# Identifying a crystal with a specified minimum direct gap among crystals of two elements

We looked for a minimum direct gap of 11.019 eV, within 0.200 eV, among 10 crystals of two elements. One candidate at a time was calculated with G0W0@PBE in ABINIT 10.8.3. The calculations used structures that had previously been relaxed with rev-vdW-DF2. For all candidates, the mean atomic mass is known in advance, as listed below.

<table>
<tr><th>candidate</th><th>structure</th><th>mean atomic mass (u)</th></tr>
<tr><td>PbBr2</td><td>Cmce</td><td>122.34</td></tr>
<tr><td>SnSe2</td><td>CdI2 type</td><td>92.22</td></tr>
<tr><td>BN</td><td>zinc blende</td><td>12.41</td></tr>
<tr><td>PbCl2</td><td>CdI2 type</td><td>92.70</td></tr>
<tr><td>BN</td><td>rock salt</td><td>12.41</td></tr>
<tr><td>GaN</td><td>P-6m2</td><td>41.87</td></tr>
<tr><td>BN</td><td>P6_3/mmc</td><td>12.41</td></tr>
<tr><td>BN</td><td>NiAs type</td><td>12.41</td></tr>
<tr><td>PbBr2</td><td>P6_3mc</td><td>122.34</td></tr>
<tr><td>BAs</td><td>zinc blende</td><td>42.87</td></tr>
</table>

Among crystals of two elements, a higher mean atomic mass mostly goes with a smaller minimum direct gap, according to earlier results. We use this to guide the search.

1. The first candidate was PbCl2, with a minimum direct gap of 4.596 eV.
2. With the result below the target, we turned to BN (zinc blende), whose mean atomic mass of 12.41 u is lower. It yielded 10.892 eV.

It is therefore the crystal that was looked for. The search required two runs.